**Density of LaSO (Cmce) as a function of share of S replaced by Se**

Here the density of LaSO (Cmce) should come out at 5.98 g/cm³, within 0.04 g/cm³. The unknown is the share of S replaced by Se. We search for it with PBEsol runs in VASP 6.6.1. We can only run the calculations at 0, 25, 50, 75 and 100 %.

To begin, we take 100 %. This yields 6.39 g/cm³.

Starting at an extreme setting gave a value that was too high. Only one direction is now open. The next run uses 50 % and returns 5.96 g/cm³.

The target is met, so the search finishes.